Tuning the in-plane stress of TiCrN2 (P-3m1) by biaxial strain in the (0001) plane

Target: an in-plane stress of 2.5 GPa for TiCrN2 (P-3m1), to within 0.5 GPa. Variable: biaxial strain in the (0001) plane. Calculations: PBEsol, VASP. Calculations are available only at -1, -0.5, +0.5 and +1 %.

Starting at +1 %, the value obtained is 5.4 GPa.

It is known that more stretching needs more tensile stress. As the value so far is too high, the search continued with -0.5 %. The result was -2.6 GPa.

The straight line through the previous two results meets the target at roughly +0.46 %, so the next run is at +0.5 %, the closest setting available. It gives 2.7 GPa.

This meets the target within the tolerance. No further runs were made.